### Locating a crystal with a given volume per atom among crystals of space group C222

Which of 14 crystals of space group C222 has a volume per atom of 21.48 Å³, to within 0.40 Å³? The volume per atom is calculated for one candidate at a time, with PBEsol in GPAW.

The mean atomic mass needs no calculation, as it is known for all candidates. It is shown in the table below.

| candidate | mean atomic mass (u) |
|---|---|
| Zr3HfSi4Ge4 | 71 |
| Ta3Al4Ni2 | 85 |
| AgAuSn8 | 125 |
| Al8NiCuIr2 | 60 |
| Al4GaInAs6 | 62 |
| AlIn2As3 | 80 |
| CdAuSn8 | 126 |
| Ga8AgPt | 86 |
| Pd2SiGe | 78 |
| HfTa2Si6 | 79 |
| HfV2Si6 | 50 |
| ZrHfTi2Si8 | 49 |
| HfNb2Si6 | 59 |
| ScGe2Sb3Se8 | 85 |

Among crystals of space group C222, a higher mean atomic mass has mostly gone with a larger volume per atom in earlier results. This helps us decide which candidate to try.

1. First, Ta3Al4Ni2 is calculated, giving a volume per atom of 15.20 Å³.
2. Too low. A higher mean atomic mass should help, so CdAuSn8 is next, with a mean atomic mass of 126 u. It gives 25.54 Å³.
3. Since the value is too high, we try AgAuSn8, whose mean atomic mass is lower at 125 u. The result is 24.81 Å³.
4. This is too high, so the next candidate should have a lower mean atomic mass: Ga8AgPt, with 86 u. It gives 17.82 Å³.

Over four runs, no crystal matched. Taking the results and the search rule together, the mean atomic mass of the crystal sought ought to lie between 86 u and 125 u. No candidate left untried has a value in that range, so the search ends here. The best result was 24.81 Å³, for AgAuSn8.